Calculations with PBE in Quantum ESPRESSO serve to locate the biaxial strain in the (0001) plane at which Li2TaNbO6 (R-3) reaches a minimum direct gap of 3.02 eV, within 0.01 eV. Runs are possible at -1, 0, +1 and +2 % only, so the answer has to be one of these settings.

The search begins at 0 %, with a result of 2.98 eV. Since the value is below the target and a single run gives no direction, a second run follows at −1 %, giving 3.02 eV. This is within the tolerance, and the search ends after two runs.